## Finding the pressure at which Sr2Ti2Se3O3 (Cmmm) reaches a target mean nearest-neighbour distance

The mean nearest-neighbour distance of Sr2Ti2Se3O3 (Cmmm) should come to 2.3254 Å, within 0.0020 Å. Calculations in UPET with PET-MAD-S 1.6 show at which pressure this happens. Runs are possible only at 0, 1.5, 3, 4.5 and 6 GPa.

The first try uses 6 GPa and yields 2.3130 Å. Because pressure usually brings the atoms closer together, a value that is too low calls for a step toward 3 GPa. That run yields 2.3314 Å. The linear estimate from the last two runs is about 4.0 GPa. We run at 4.5 GPa, the closest available setting, and get 2.3219 Å. The target, 2.3254 Å, falls between two neighbouring settings, 3 GPa and 4.5 GPa. Neither result lies within the tolerance, so no setting fits. 4.5 GPa comes nearest with 2.3219 Å. By linear interpolation, the target corresponds to about 3.9 GPa.